Searching crystals that contain gold for a target density

Which of 14 crystals that contain gold has a density of 5.35 g/cm³, within 0.30 g/cm³? This is found by calculations with PBE in CP2K, one candidate at a time. The table below gives the known mean atomic mass of every candidate.

| candidate | mean atomic mass (u) |
|---|---|
| AuBi2 (P6/mmm) | 205.0 |
| Au2SbAsO8 (C2) | 59.9 |
| AuSn2Sb2 (Pban) | 135.6 |
| AuAsP2O7 (C2) | 40.5 |
| AgAuPd2 (Heusler) | 129.4 |
| AuSn2SbTe5 (P3m1) | 132.7 |
| Hf4Al6AgAu (C2/m) | 98.4 |
| CdAu (CsCl type) | 154.7 |
| AuSbS2 (C2/c) | 95.7 |
| Au2PdSn (P-6m2) | 154.8 |
| MgAu (CsCl type) | 110.6 |
| AuPS4 (I-4) | 59.4 |
| LiAu (NiAs type) | 102.0 |
| AuSn2Sb (P-3m1) | 139.0 |

For crystals that contain gold, earlier results indicate that mean atomic mass and density mostly rise together. The candidates are chosen with this in mind.

The first candidate is AgAuPd2. Its density comes out as 12.88 g/cm³. The result is too high. A lower mean atomic mass is therefore sought. AuAsP2O7 is chosen (40.5 u), and it gives 4.98 g/cm³. A straight line through the last two results puts the target at a mean atomic mass of about 44.7 u. Of the crystals left, AuPS4 comes nearest, with 59.4 u. It gives 4.09 g/cm³. For AuPS4, the value moved the wrong way. The mean atomic mass is therefore not the only factor. The search goes on. Since the value is too low, the next candidate is Au2SbAsO8, with a higher mean atomic mass of 59.9 u. Its result is 5.53 g/cm³. This is the crystal that was looked for, and the search ends.